# Finding the share of W replaced by In at which W (bcc) reaches the wanted volume per atom

Using PBE in the unnamed plane-wave code, I looked for the share of W replaced by In that brings the volume per atom of W (bcc) to 22.036 Å³, to within 0.600 Å³. I should say that runs are possible at 0, 25, 50, 75 and 100 % and at nothing in between.

Starting at 25 %, the result was 17.140 Å³. This is below the target, but a single run doesn't show which way to move. A second run at 0 % gave 16.136 Å³. That step went the wrong way, so the next run was at 75 %, on the other side. It gave 21.708 Å³. This result is close enough to 22.036 Å³, so no further runs are needed. The search took three runs in total.